In this exercise, we look for the biaxial strain in the (10-10) plane at which Re (hcp) has an in-plane stress of -9.116 GPa, to within 2.000 GPa. The calculations use EAM in LAMMPS. The available runs cover -3, -1.5, +1.5 and +3 %, and no other settings.

The first run, at +3 %, gives 18.144 GPa.

At this point the result is too high, and more stretching needs more tensile stress. The search therefore continues with -1.5 %, which yields -10.016 GPa. The target is reached at -1.5 %, with -10.016 GPa. In total, two runs were made.